**Finding the share of Se replaced by S at which ZnCd2TeSe2 (Cm) attains a chosen mean nearest-neighbour distance**

Using Stillinger-Weber in LAMMPS, I searched for the share of Se replaced by S at which the calculated mean nearest-neighbour distance of ZnCd2TeSe2 (Cm) equals 2.5031 Å to within 0.0020 Å. Calculations can be carried out only at the following settings: 0, 37.5, 62.5, 87.5 and 100 %.

The first run, at 37.5 %, gave 2.5312 Å. With the result above the target and no direction yet known, I tried 0 % next, which gave 2.5757 Å. The last two runs, joined by a straight line, point to about 61 %. At 62.5 %, the closest available setting, I obtained 2.5140 Å.

The last step moved in the right direction but not far enough, so I went on to 100 %, which gave 2.4965 Å. A straight line through the last two runs reaches the target at about 86 %. The nearest available setting is 87.5 %, which gave 2.5019 Å. This is close enough to 2.5031 Å to fall within the tolerance, so no further runs were needed.